Question: at which pressure does the mean nearest-neighbour distance of Sc2TiInO6 (R3) reach 2.054 Å, within 0.001 Å? Calculations with PET-OMat-S in UPET answer it. Runs are possible only at 0, 2, 4 and 6 GPa.

The first try uses 0 GPa and yields 2.058 Å. The current result is too high. It is known that pressure usually brings the atoms closer together. This points to 2 GPa, which gives 2.051 Å. The target, 2.054 Å, falls between two neighbouring settings, 0 GPa and 2 GPa. Neither result lies within the tolerance, so no setting fits. 2 GPa comes nearest with 2.051 Å. By linear interpolation, the target corresponds to about 1.1 GPa.